At which pressure does the shear modulus of AlNi (CsCl type) hit 83 GPa, within 1 GPa? We find out by running PBEsol calculations in VASP. For this study, runs are limited to 0, 2.5, 5 and 7.5 GPa, with nothing in between.

Starting point: 0 GPa, which gives 79 GPa. Too low at the very first setting, which was already at the edge of the range. So the search can only continue on one side, and 2.5 GPa is the next stop. It returns 83 GPa. The search ends here, since this is within the tolerance. Total: two runs.